Biaxial strain in the (001) plane and the strain normal to the plane of B3Sb2As (Imm2): locating a target value

The task is to find the biaxial strain in the (001) plane at which B3Sb2As (Imm2) has a strain normal to the plane of -0.951 %. A deviation of 0.090 % is allowed. Each run is a calculation with PBEsol, done in VASP 6.6.1. Calculations are available only at -1.5, -0.75, +0.75 and +1.5 %.

We start at -1.5 %. The result is 0.911 %. The value so far is too high. We know that a crystal that is stretched in a plane usually gets thinner across it. So the next setting is -0.75 %, on the side this points to. It gives 0.457 %. Draw a straight line through the last two results. It meets the target near +1.58 %. We run at +1.5 %, the closest setting. The result is -0.923 %. This is within the tolerance, so the search ends.

The table below lists all runs described above, in the order in which they were made.

| strain (%) | normal strain (%) |
|---|---|
| -1.5 | 0.911 |
| -0.75 | 0.457 |
| 1.5 | -0.923 |